## BaSrSeO (P4/mmm): reaching a target minimum direct gap by varying the pressure

Using ABINIT with PBE, we search for the pressure at which the minimum direct gap of BaSrSeO (P4/mmm) equals 1.69 eV to within 0.01 eV. Keep in mind that runs are possible at 0, 2, 4 and 6 GPa and at no other settings.

We start with 6 GPa and obtain 1.59 eV.

Since the first run sat at an extreme setting and gave too low a value, only one direction is left to search. The next run used 2 GPa. It gave 1.66 eV.

By a linear estimate through the last two runs, the target lies near 0.3 GPa. The run at 0 GPa, the nearest available setting, gives 1.69 eV.

Since this falls within the tolerance, the search ends after three runs.